The question now is which of 9 point defects in crystals that contain nitrogen has a substitution energy of −3.5 eV, to within 0.1 eV. I calculate the substitution energy with PET-OMat-S in UPET, one candidate at a time. From earlier calculations I already know the change in volume per atom of each candidate:

| candidate | crystal structure | defect | change in volume (%) |
|---|---|---|---|
| TaMoN2 | P-6 | In-doped, cell of 36 atoms | 1.46 |
| PtN2 | Pa-3 | Ir-doped, cell of 24 atoms | −0.07 |
| ZrTi2N3 | P-3m1 | Fe-doped, cell of 24 atoms | −0.02 |
| Si5GeN8 | Pm | Ga-doped, cell of 28 atoms | 2.41 |
| ZrHfCN | R3m | B-doped, cell of 32 atoms | 1.09 |
| TaNb2N3 | P-6m2 | V-doped, cell of 24 atoms | −1.58 |
| Al2GaIn3N6 | P3m1 | Sc-doped, cell of 36 atoms | −0.61 |
| AlGa3As2N2 | P3m1 | Sn-doped, cell of 32 atoms | 2.66 |
| NbCrN | P4/nmm | Ta-doped, cell of 24 atoms | −0.12 |

Earlier results for point defects in crystals that contain nitrogen show that those with a larger change in volume per atom mostly have a higher substitution energy. I use this to guide my choice.

For Sn-doped AlGa3As2N2, the first candidate, I find 1.9 eV.

Too high, then. I move to Sc-doped Al2GaIn3N6, whose change in volume per atom is smaller at −0.61 %, and get −3.5 eV.

This is close enough to the target of −3.5 eV, so I stop here with this crystal after two runs.